## Screening point defects in crystals that contain niobium for a chosen maximum gap near the Fermi level

I searched 12 point defects in crystals that contain niobium for one with a maximum gap near the Fermi level of 2.7 eV, allowing 0.1 eV either way. The maximum gap near the Fermi level of each candidate came from a separate PBEsol calculation in the unnamed code.

Here is the distance to the site's neighbours of each candidate, taken from earlier calculations:

```
candidate,crystal structure,defect,mean distance to neighbours (Å)
NbTl3S4,I-43m,16.7% Hg,2.87
NbBiO4,Pnna,"Ge-doped, cell of 48 atoms",1.93
LaYNb2O8,C2,"Ta-doped, cell of 24 atoms",1.90
NbCu3S4,P-43m,25% Cl,2.75
KNbO3,R3m,"Ta-doped, cell of 45 atoms",2.00
ScNbO4,P2/c,12.5% V,1.92
Na2Nb4O11,C2/m,"Cu-doped, cell of 34 atoms",2.31
HfNb3O6,R-3,"Zr-doped, cell of 40 atoms",2.10
Nb2O5,C2/c,"N-doped, cell of 28 atoms",2.11
TaNbAl2O8,Cm,"Ge-doped, cell of 36 atoms",1.91
La3NbO7,Pnma,"Y-doped, cell of 44 atoms",2.31
Sr2NbAlO6,Fm-3m,"Pb-doped, cell of 40 atoms",2.18
```

Earlier results for point defects in crystals that contain niobium show that those with a larger distance to the site's neighbours mostly have a smaller maximum gap near the Fermi level. That gives a sensible way to choose which candidate to try.

The search begins with Ta-doped LaYNb2O8. Its maximum gap near the Fermi level is 3.6 eV. The value is too high. Going to a larger distance to the site's neighbours leads to Pb-doped Sr2NbAlO6 at 2.18 Å, which gives 1.7 eV. A straight line through the last two results puts the target at a distance to the site's neighbours of about 2.03 Å. Of the crystals left, Ta-doped KNbO3 comes nearest (2.00 Å), and it gives 2.1 eV. The result is below the target. I therefore moved to a crystal with a smaller distance to the site's neighbours, namely Ge-doped TaNbAl2O8 (1.91 Å), which gives 3.7 eV. The last two results, joined by a straight line, reach the target at a distance to the site's neighbours near 1.97 Å. Ge-doped NbBiO4 is the nearest remaining candidate, at 1.93 Å, and comes out at 1.2 eV. That is too low, so the next candidate should have a smaller distance to the site's neighbours: ScNbO4 with 12.5% V, with a distance to the site's neighbours of 1.92 Å. It gives 2.7 eV. This crystal is the answer, since its result is within the tolerance of the target.